Among 11 crystals that contain aluminium, one with a formation energy of -1.70 eV/atom within 0.10 eV/atom is sought. r2SCAN+D3(BJ)-ATM calculations in the unnamed code, one candidate at a time. Below are the mean nearest-neighbour distances of all candidates, as calculated earlier.

| candidate | mean nearest-neighbour distance (Å) |
|---|---|
| Zr3AlN (Cmcm) | 2.3896 |
| LaY3Al4O12 (Im-3m) | 2.0011 |
| Al3AsP2 (P3m1) | 2.3767 |
| AlBPN (P3m1) | 1.7678 |
| SrAlGaSe4 (P4/nbm) | 2.5215 |
| AlCu2Ag (P-6m2) | 2.4438 |
| TiAl2 (Cmmm) | 2.7095 |
| AlIn5Sb4As2 (Cm) | 2.6610 |
| Al2InAsP2 (P3m1) | 2.3968 |
| AlAgTe2 (Amm2) | 2.7575 |
| Al2SiGeO7 (Cm) | 1.6942 |

Previous results for crystals that contain aluminium mostly pair a larger mean nearest-neighbour distance with a higher formation energy, and candidates are chosen accordingly.

First candidate: LaY3Al4O12, -3.59 eV/atom. Since the target is undershot, the next candidate is AlIn5Sb4As2, whose mean nearest-neighbour distance is larger at 2.6610 Å, and it returns -0.26 eV/atom. By a straight line through the last two results, the target lies near a mean nearest-neighbour distance of 2.3756 Å. Al3AsP2, at 2.3767 Å, comes nearest and gives -0.68 eV/atom. No match found. The wanted crystal should have a mean nearest-neighbour distance from 2.0011 Å to 2.3767 Å, and none of the remaining candidates lies there. The nearest result was that of Al3AsP2, -0.68 eV/atom.